Choice of biaxial strain in the (001) plane for a target density in RuO2 (rutile)

I ask at which biaxial strain in the (001) plane the density of RuO2 (rutile) reaches 7.29 g/cm³, within 0.01 g/cm³, and answer it with r2SCAN+SOC calculations in the unnamed plane-wave code. Only the settings -2.25, -1.5, -0.75 and 0 % are open to calculation.

I start at 0 % and obtain 7.08 g/cm³.
With the value too low at this point, I use the fact that stretching a crystal usually lowers its density. Accordingly I run -0.75 % next, which gives 7.15 g/cm³.
The linear estimate through the last two points is -2.25 %. Taking the nearest available setting, -2.25 %, I obtain 7.29 g/cm³.
With this value inside the tolerance, the search is complete after three runs.